The volume per atom of YCuO2 (P6_3/mmc) as a function of share of Y replaced by Ga

We search for the share of Y replaced by Ga that brings the volume per atom of YCuO2 (P6_3/mmc) to 14.36 Å³ within 0.20 Å³, using r2SCAN in VASP 6.6.1. Runs are available at 0, 25, 50, 75 and 100 % and at no other setting.

The search begins at 100 %, which gives 10.97 Å³.

The opening run at the edge of the range returns a value below the target. That leaves settings on one side only, and 75 % comes next, with a result of 12.06 Å³.

A straight line through the last two runs reaches the target at about 22 %. The nearest available setting, 25 %, gives 14.26 Å³.

The value is close enough to the target, so the search concludes after three runs.